The task is to find which of 13 crystals of space group P2_1/m has a band gap of 2.07 eV, within 0.20 eV. The band gap is calculated for one candidate at a time, with r2SCAN in VASP. The structures used here come from an earlier relaxation with PBEsol.

The following table gives the mean atomic mass of each candidate, known beforehand.

| candidate | mean atomic mass (u) |
|---|---|
| InAg2Sn | 112.32 |
| Li2SiSnCO7 | 23.72 |
| SbSI | 93.57 |
| NiPdSn2 | 100.63 |
| Na2SiSnCO7 | 26.40 |
| YInN2 | 57.94 |
| Hf2GeN4 | 69.38 |
| Ni2SiGe | 54.53 |
| NiPdGe2 | 77.59 |
| NiIrGe2 | 99.04 |
| ZrHfO4 | 55.62 |
| K2SiSnCO7 | 29.08 |
| BaSeO3 | 52.86 |

For crystals of space group P2_1/m, earlier results link mean atomic mass and band gap. A higher value of one mostly comes with a lower value of the other. The choice of candidates follows this.

Candidate 1 is SbSI, with a band gap of 1.58 eV. The result is too low. So the search turns to a lower mean atomic mass. The choice is NiPdGe2, at 77.59 u. Its result is 0.00 eV. NiPdGe2 does not follow the rule of thumb. Its result lies further from the target. Clearly the mean atomic mass is not the whole story, and the search continues. Since the value is too low, we try BaSeO3, which has a lower mean atomic mass (52.86 u). It gives 4.21 eV. The straight line through the last two results points to a mean atomic mass of about 65.43 u. The next candidate is Hf2GeN4, at 69.38 u. Its value is 1.95 eV. The target of 2.07 eV is reached within the tolerance. This crystal is the answer, found after four runs.